**Finding the share of Al replaced by In that gives ScAl3O6 (Cm) the wanted mean nearest-neighbour distance**

This memo describes a search for the share of Al replaced by In at which ScAl3O6 (Cm) has a mean nearest-neighbour distance of 1.969 Å, within 0.010 Å. Each run is a calculation with LDA in CP2K. Only the settings 0, 33.3, 66.7 and 100 % can be used for the calculations.

The first run, at 100 %, gives 2.058 Å. The starting setting sat at the edge of what is available, and the value it produced is too high. That leaves only settings on one side. Running 33.3 % next gives 1.881 Å. From the last two runs, a linear estimate places the target near 66 %. The run at 66.7 %, the nearest available setting, gives 1.966 Å. That is within the accepted range of the target, so the search finishes here.